The task is to find a biaxial strain in the (100) plane for BAsC2 (Pmm2). At that biaxial strain in the (100) plane, the density should be 4.969 g/cm³, within 0.010 g/cm³. Calculations with LDA in Quantum ESPRESSO answer this. The settings at which a calculation may be performed are restricted to -1, 0, +1 and +2 %.

At 0 %, the first run yields 5.061 g/cm³. So far the result was too high. It is known that stretching a crystal usually lowers its density. That pointed to +1 % as the next setting. The run gave 4.975 g/cm³. This result is within the tolerance. In total the search used two runs.